The question is which of 14 crystals of space group P3m1 has a density of 5.3 g/cm³, within 0.2 g/cm³. The density was calculated for one candidate at a time, with PBE+D3(BJ) in VASP.

The candidates and their known mean atomic masses are as follows.

| candidate | mean atomic mass (u) |
|---|---|
| SiGeP2 | 41 |
| Be2BiCl | 66 |
| Nb3Te4Se2 | 105 |
| TaReSe2S2 | 98 |
| Sn5Te4Se5S | 102 |
| AgSbTeO | 93 |
| Re4Se3S5 | 95 |
| HfSnSe2S2 | 87 |
| Nb2Mo2Se5S3 | 72 |
| Hf2TeSe3 | 120 |
| Ti4Te3Se3S2 | 73 |
| TiW3Se2S6 | 79 |
| Pt4Te2Se5S | 122 |
| In3B5N8 | 32 |

For crystals of space group P3m1, previous results indicate that the mean atomic mass and the density tend to rise together: where the mean atomic mass is higher, the density is mostly higher as well. This informs the order of candidates.

1. Starting with TaReSe2S2, the result is 8.5 g/cm³.
2. That is too high, so the next candidate should have a lower mean atomic mass: Be2BiCl, at 66 u. It gave 5.4 g/cm³.

With this result, the crystal sought has been found, after two runs.